## Selecting from sheets that contain selenium by their electron affinity

Using HSE06@PBE in GPAW, we calculate the electron affinity of 14 sheets that contain selenium one at a time until one comes to 3.630 eV, within 0.070 eV. The geometries were not relaxed in this step, but earlier with PBEsol.

The following table summarises what earlier calculations tell us about the band gap of each candidate.

```
candidate    band gap (eV)
Ga3Tl3Se4S2            2.0
ZnAl2Se4               2.1
Bi6Sb2Se11S            1.2
Pb4Se3S                1.7
Pt2Se3S                2.0
GeSnSe2                1.5
Zr2SeS3                1.7
As2Se2S                2.3
PdSeO3                 2.7
BiSb3TeSe5             1.0
W3MoSe8                2.1
In4Se5S                1.0
As4Se5S                1.3
GaIn5Te4Se2            2.2
```

Within sheets that contain selenium, earlier results show the band gaps and electron affinities mostly moving in opposite directions, with a larger band gap usually meaning a smaller electron affinity. This is what guides our choice.

For the first candidate, Ga3Tl3Se4S2, the calculation gives 4.331 eV. Too high, so we move to a larger band gap and try As2Se2S (2.3 eV). Its result is 3.452 eV. Drawing a straight line through the last two points, we expect the target at a band gap of roughly 2.2 eV. GaIn5Te4Se2, with 2.2 eV, is nearest among those left. Its result is 3.619 eV. With this result inside the tolerance, the search has found its crystal after three runs.